Finding the shear strain between [0001] and [11-20] that gives LiNbO3 (R3c) the right mean nearest-neighbour distance

To settle which shear strain between [0001] and [11-20] yields a mean nearest-neighbour distance of 1.894 Å for LiNbO3 (R3c), within 0.001 Å, a series of PET-MAD-S 1.6 calculations was run in UPET. Runs are available at 0, +2.25, +4.5 and +6.75 % and at no other settings.

The search begins at 0 %, where the result is 1.911 Å.

The search began at the edge of the range, where the result turned out too high. That narrowed the options to settings on one side only, and the following run, with +2.25 %, gives 1.904 Å.

A linear estimate from the last two runs points to roughly +5.5 %, so the next run uses the nearest available setting, +4.5 %, and yields 1.899 Å.

On a linear estimate, the target lies at about +6.8 %. The nearest setting that can be used is +6.75 %, and it gives 1.894 Å.

This result is close enough to the target of 1.894 Å, and the search stops.